Adjustment of biaxial strain in the (0001) plane toward a set density for Ti2TaNbN4 (R3m)

The aim was to find the biaxial strain in the (0001) plane at which the density of Ti2TaNbN4 (R3m) reached 8.909 g/cm³, within 0.010 g/cm³. Calculations with PBEsol in VASP 6.6.1 were used. Runs were possible only at -1.6, -0.8, 0, +0.8 and +1.6 %.

Run 1 was made at -0.8 % and gave 8.974 g/cm³. It is known that stretching a crystal usually lowers its density. Because the current value was too high, 0 % was chosen next. It gave 8.904 g/cm³. The result fell inside the tolerance, so no further runs were made. The search took two runs. The runs, interpolated, gave about -0.057 % as the setting for exactly 8.909 g/cm³.